Matching a wanted density of states near the Fermi level across crystals that contain nickel

Among 13 crystals that contain nickel, we look for one with a density of states near the Fermi level of 0.837 states/eV per atom, to within 0.060 states/eV per atom. Candidates are calculated one after another with LDA (VWN) in FLEUR. The crystal structures had been relaxed with PBE before these calculations. The table below lists the mean atomic mass of every candidate, known beforehand.

| candidate | structure | mean atomic mass (u) |
|---|---|---|
| Fe4Co3Ni | I4/mmm | 57.4 |
| FeNi3Pd3Pt | P-4m2 | 93.3 |
| CoNiCu2 | Cmmm | 61.2 |
| Fe2CoNi | R3m | 57.3 |
| Fe2CoNi4Pd | C2/m | 64.0 |
| MnNi | P4/mmm | 56.8 |
| Ni5Pt | P2/m | 81.4 |
| TaNiSi2 | Pmn2_1 | 74.0 |
| AlGaNi2 | P4/mmm | 53.5 |
| AlNi2Si | P4/mmm | 43.1 |
| Ni5Pd | P-6m2 | 66.6 |
| Mg2Ni | antifluorite | 35.8 |
| CoNiPd2 | P4/mmm | 82.6 |

For crystals that contain nickel, earlier results link mean atomic mass and density of states near the Fermi level: where the mean atomic mass is higher, the density of states near the Fermi level is mostly higher. This trend guides the choice.

The calculation for Fe4Co3Ni, the first candidate, gives 1.157 states/eV per atom.

This is too high, so the next candidate has a lower mean atomic mass: AlNi2Si, at 43.1 u. It gives 0.273 states/eV per atom.

A straight line through the last two results puts the target at a mean atomic mass of about 52.2 u. Of the remaining candidates, AlGaNi2 comes nearest, at 53.5 u, and gives 0.426 states/eV per atom.

The result is too low. With a higher mean atomic mass of 57.3 u, Fe2CoNi is next and gives 1.346 states/eV per atom.

Joining the last two results by a straight line gives a mean atomic mass of about 55.2 u. Among those left, MnNi, at 56.8 u, is nearest. Its result is 0.800 states/eV per atom.

Its value matches the target of 0.837 states/eV per atom within the tolerance, so this is the crystal we were looking for.